Finding a target transverse speed of sound among crystals of three elements

This search looks for a crystal with a transverse speed of sound of 1.7 km/s, within 0.1 km/s, among 15 crystals of three elements. Each candidate in turn gets a BEEF-vdW calculation in VASP.

For all candidates, the mean atomic mass is available beforehand, as listed below.

```
candidate                 mean atomic mass (u)
RuSiO4 (Cmmm)                            32.19
Y3InO (Pm-3m)                            79.51
Fe2CoPb (F-43m)                          94.46
TiNbAl2 (P4/mmm)                         48.68
TlAgS2 (I-42d)                           94.09
HfSiS4 (I4_1/amd)                        55.80
TaSi3Ge4 (P-43m)                         69.47
NaBeBi (P6_3/mmc)                        80.33
Ta3VC4 (Pm-3m)                           80.23
Fe2CoGe (F-43m)                          60.81
YGaO3 (cubic perovskite)                 41.33
Zn3GaN4 (P-43m)                          40.24
InAgS2 (I-42d)                           71.70
Pt4SeS3 (Pm-3m)                         119.43
InFeCo2 (Heusler)                        72.13
```

The choice follows a trend in earlier results for crystals of three elements: where the mean atomic mass is higher, the transverse speed of sound is mostly lower. The search begins with TiNbAl2. Its transverse speed of sound comes out at 3.7 km/s. The result lies above the target. We move to a higher mean atomic mass and take Fe2CoPb (94.46 u), which yields 1.9 km/s. Since the value is too high, the next choice is Pt4SeS3, with a higher mean atomic mass of 119.43 u. The calculation returns 1.7 km/s. That identifies the crystal in question, which ends the search after three runs.